Our question concerns GaBN2 (P-62m): for which pressure is its density equal to 3.99 g/cm³, within a tolerance of 0.01 g/cm³? We answer it by calculation, using VASP with rev-vdW-DF2. The available settings are limited to 0, 0.5, 1 and 2 GPa, and the answer must be sought among these.

The first run, at 0 GPa, gives 3.92 g/cm³. Our result is too low, and we use what is known to decide the next step. As pressure raises the density, the appropriate setting is 1 GPa. With it we obtain 4.04 g/cm³. A straight line through the last two results reaches the target at about 0.58 GPa. The nearest available setting is 0.5 GPa, which gives 3.98 g/cm³. The result meets the target of 3.99 g/cm³ within the tolerance, and no further runs are needed.